## Searching among crystals of space group P4/mmm for a given density of states near the Fermi level

Among 8 crystals of space group P4/mmm, which reaches a density of states near the Fermi level of 0.26 states/eV per atom to within 0.02 states/eV per atom? SIESTA calculations with PBEsol, one candidate at a time, will tell.

Previous calculations provide the mean nearest-neighbour distance for each candidate, shown in the table.

| candidate | mean nearest-neighbour distance (Å) |
|---|---|
| TiAl2W | 2.735 |
| Ga2Cu | 2.512 |
| CoNiSi4 | 2.308 |
| Mn2CoAu | 2.565 |
| Ti2SnPbS6 | 2.546 |
| OsTcO6 | 1.866 |
| LiTiO2 | 1.974 |
| AgRu3 | 2.647 |

In earlier results for crystals of space group P4/mmm, mean nearest-neighbour distances and densities of states near the Fermi level mostly rise together: a larger mean nearest-neighbour distance, a higher density of states near the Fermi level. The selection follows this trend. First run: CoNiSi4, giving 0.18 states/eV per atom. Too low, so next comes a crystal with a larger mean nearest-neighbour distance: Ti2SnPbS6, at 2.546 Å. It gives 0.33 states/eV per atom. Linear estimate: mean nearest-neighbour distance ≈ 2.435 Å. Closest remaining candidate: Ga2Cu, at 2.512 Å. Result: 0.26 states/eV per atom. This crystal matches the target value 0.26 states/eV per atom, so the search stops after three runs.